This search goes through 11 crystals of space group R3m to find one with a minimum direct gap of 2.707 eV within 0.090 eV. The calculations use LDA in GPAW, one crystal at a time.

For each candidate, the volume per atom is already known from previous calculations. The values are:

| candidate | volume per atom (Å³) |
|---|---|
| CdPbSeS | 23.0 |
| AlGaO3 | 9.4 |
| HfSnO3 | 13.8 |
| AlCdPS | 21.6 |
| Zn2TeSe | 24.1 |
| GaBP2 | 15.6 |
| Bi2Te2Se | 30.5 |
| GaInP2 | 22.3 |
| Al2CS | 15.0 |
| CuSiSbS | 20.7 |
| ZnAlPS | 19.3 |

Among crystals of space group R3m, a larger volume per atom has mostly gone together with a smaller minimum direct gap in earlier results. The search uses this as a guide. A first calculation, for CuSiSbS, yields 0.927 eV. The result lies below the target. We therefore move to a smaller volume per atom and calculate AlGaO3 (9.4 Å³), which yields 3.059 eV. A straight line through the last two results places the target at a volume per atom of about 11.3 Å³. The closest remaining candidate is HfSnO3 (13.8 Å³), which gives 2.663 eV. Since this is within the tolerance of the target, no further crystals need to be examined.